Density of TaNbC2 (P-6m2) as a function of share of Nb replaced by W

For TaNbC2 (P-6m2), we look for the share of Nb replaced by W at which the density equals 13.986 g/cm³ within a tolerance of 0.300 g/cm³. The answer is found by running PET-OMat-S calculations in UPET at several settings. The settings available for runs are 0, 33.3, 66.7 and 100 %, and each run uses exactly one of them.

Starting at 66.7 %, the value obtained is 13.231 g/cm³. Being too low, this first value calls for a second run to find the direction. At 33.3 % the result is 11.888 g/cm³. A linear estimate from the last two runs places the target near 85 %, so the next run is made at the nearest available setting, 100 %. It yields 14.609 g/cm³. Between the neighbouring settings 66.7 % and 100 % the result passes the target of 13.986 g/cm³, but neither of them lands within the tolerance, and no setting satisfies the search. The nearest result belongs to 100 %, with 14.609 g/cm³. Interpolating linearly between the two gives an estimate of about 85 %.

The runs described above are summarised in the table that follows, listed in the order in which they were run.

| share replaced (%) | density (g/cm³) |
|---|---|
| 66.7 | 13.231 |
| 33.3 | 11.888 |
| 100 | 14.609 |